We calculate the minimum direct gap of 9 crystals of space group C2/m one after the other with PBE0@PBE in GPAW, until a value lies within 0.1 eV of 3.7 eV. The geometries come from a prior relaxation with rev-vdW-DF2. The mean atomic mass of each candidate is known in advance:

| candidate | mean atomic mass (u) |
|---|---|
| PtSnS4 | 74 |
| ZnGeO2 | 43 |
| AlTlBr4 | 92 |
| GeSnBi4Te8 | 146 |
| SnPbBr4 | 108 |
| WMoTe4 | 132 |
| AlPN2 | 21 |
| PbHClO | 65 |
| PtSn3Se8 | 99 |

For crystals of space group C2/m, earlier results indicate that the minimum direct gap is mostly smaller where the mean atomic mass is higher. The choice of candidates follows this trend.

The search begins with WMoTe4, which gives 2.1 eV.

Too low. Next is PbHClO, whose mean atomic mass is lower at 65 u. Result: 4.5 eV.

A straight line through the last two results puts the target at a mean atomic mass of about 87 u. Of the remaining crystals, AlTlBr4 comes nearest (92 u) and gives 4.8 eV.

Against expectation, AlTlBr4 moves the result away from the target. The mean atomic mass is therefore not the only factor, and further candidates follow. Since the value is above the target, the next candidate has a higher mean atomic mass: SnPbBr4 at 108 u, giving 3.7 eV.

This crystal fits the requirement within the tolerance, which completes the search after four runs.